# Adjusting share of Os replaced by Ni to reach a target bulk modulus for AlOs (CsCl type)

PBEsol calculations in VASP are used to find the share of Os replaced by Ni at which AlOs (CsCl type) has a bulk modulus of 233.5 GPa, to within 4.0 GPa. Runs are limited to 0, 25, 50, 75 and 100 %.

At 75 % the calculation gives 193.1 GPa.

The value is below the target, and the direction is not yet known. Second run at 25 % gives 232.9 GPa. The search ends at 25 %. Value 232.9 GPa, target 233.5 GPa, two runs in total.